### Reaching a wanted volume per atom in PtW3 (Pm-3n): a scan of the biaxial strain in the (001) plane

At which biaxial strain in the (001) plane does the volume per atom of PtW3 (Pm-3n) come to 15.41 Å³, within 0.03 Å³? This is answered with calculations using TM in VASP. The choice is limited to -1, 0, +1 and +2 %, because runs were possible only at these settings.

A first run at 0 % results in 15.64 Å³. Up to this point the value was too high. It is known that stretching a crystal usually gives it more volume, so the search moved to −1 % and obtained 15.42 Å³. This meets the target within the tolerance, which ended the search.